Tuning the volume per atom of GaInSb2 (P3m1) by biaxial strain in the (0001) plane

I need the biaxial strain in the (0001) plane at which GaInSb2 (P3m1) has a volume per atom of 33.07 Å³, with a tolerance of 0.09 Å³. To find it I ran WC calculations in SIESTA 5.4.2 at several settings. The settings open to me are -2, -1, 0, +1 and +2 %. Nothing in between can be run.

A first calculation at 0 % yields 32.14 Å³. The value so far is too low. Since stretching a crystal usually gives it more volume, I moved to +1 %, which gave 32.62 Å³. The straight line through the last two results meets the target at about +1.9 %. At +2 %, the closest setting, the result is 33.07 Å³. The result is within tolerance of the target, so no further runs are needed. Total: three runs.